The target was a mean nearest-neighbour distance of 2.4589 Å, within 0.0030 Å, for CdSe2 (Pa-3), to be reached by choosing the share of Cd replaced by Zn. The calculations were done with PBEsol in VASP. The calculations could be set up only at the following settings: 0, 25, 50, 75 and 100 %.

The search began at 75 %, which gave 2.4705 Å.

The result lay above the target, and a second point was needed to find the direction. At 25 % the value was 2.4999 Å.

From the last two runs, a linear estimate placed the target near 95 %. The closest setting that could be used was 100 %, where the value was 2.4603 Å.

That value was close enough to 2.4589 Å, and the search stopped there, having taken three runs.